**Dependence of the minimum direct gap of Si2N2O (Cmc2_1) on biaxial strain in the (010) plane**

At which biaxial strain in the (010) plane does Si2N2O (Cmc2_1) attain a minimum direct gap of 5.838 eV, within 0.040 eV? The question was addressed by a series of r2SCAN calculations in VASP 6.6.1. All structures were relaxed beforehand with PBEsol, and these geometries were kept for the present calculations. Of all conceivable settings, runs are possible only at -4.5, -3, -1.5 and 0 %.

At −3 %, the first calculation yielded 6.081 eV. The value exceeds the target, and with a single point the direction of change is unknown. A second calculation at −4.5 % gave 6.321 eV. A straight line through the last two runs reaches the target at about −1.5 %. The nearest available setting, −1.5 %, gave 5.822 eV. This lies within the tolerance, and the search was completed.